At what pressure does the lattice parameter c of Ga4SbAsP2 (I-4) reach 11.089 Å, to within 0.010 Å? We answer this with calculations using PBEsol in VASP 6.6.1. Calculations are possible at 0, 1.5, 3 and 4.5 GPa, but not at any setting in between.

We start at 4.5 GPa, which gives 11.062 Å. The value so far is too low. Since pressure usually shortens the lattice parameters, the next setting should be 1.5 GPa, which gives 11.195 Å. With the target bracketed by the runs at 1.5 GPa and 4.5 GPa, the next choice is 3 GPa. This gives 11.126 Å. No available setting meets the target. The results for the neighbouring settings 3 GPa and 4.5 GPa bracket 11.089 Å, yet both lie outside the tolerance. The best we can do is 4.5 GPa, which gives 11.062 Å, and linear interpolation puts the target at roughly 3.9 GPa.